# Finding the share of In replaced by Sc that gives AlGa4In3As8 (Pm) the wanted density

The task is to find out at which share of In replaced by Sc the density of AlGa4In3As8 (Pm) equals 5.195 g/cm³, within 0.050 g/cm³, using calculations with r2SCAN in VASP. The available settings are 0, 33.3, 66.7 and 100 %, and runs can only be done at these values.

We start at 100 % and get 4.307 g/cm³. Here is what we know so far: the first run used the end of the range, and its value is too low. The remaining settings all lie on one side of it. Trying 66.7 % next, we get 4.605 g/cm³. With a straight line through the two latest results, we expect the target near 1 %. The nearest setting we have is 0 %, and there we get 5.221 g/cm³. This falls within the tolerance, so the search is finished.

Here are all the runs from this walkthrough, shown in the order we ran them.

| share replaced (%) | density (g/cm³) |
|---|---|
| 100 | 4.307 |
| 66.7 | 4.605 |
| 0 | 5.221 |